## Minimum direct gap of H5C9SClO (P-1) as a function of pressure

The aim is the pressure giving H5C9SClO (P-1) a minimum direct gap of 4.38 eV, within 0.01 eV, found by r2SCAN50 calculations in VASP. Structures had previously been relaxed with HSE06+D3. The runs are restricted to 0, 1, 2, 3 and 4 GPa.

The first run, at 4 GPa, gives 4.17 eV. A value below the target at the outermost setting leaves settings on one side only. The next, 2 GPa, yields 4.26 eV. By a straight line through the two latest runs, the target lies at about -0.7 GPa, so 0 GPa is next, giving 4.38 eV. As this lies within the tolerance, no further runs are needed. The search took three runs.